Tuning the density of YCrO4 (I4_1/a) by biaxial strain in the (001) plane

For YCrO4 (I4_1/a), we look for the biaxial strain in the (001) plane that brings the density to 4.771 g/cm³, allowing a tolerance of 0.010 g/cm³. Each run is a calculation with PBE in VASP. We should keep in mind that runs can only be made at the following settings: -2, -1, 0, +1 and +2 %.

The first calculation is done at 0 %. It gives 4.728 g/cm³. The value so far is too low. Since stretching a crystal usually lowers its density, the next setting should lie on the side this indicates, and so we take −1 %, which gives 4.777 g/cm³. With this the target of 4.771 g/cm³ is reached within the tolerance, and the search ends after two runs. An interpolation between the runs places exactly 4.771 g/cm³ at roughly −0.88 %.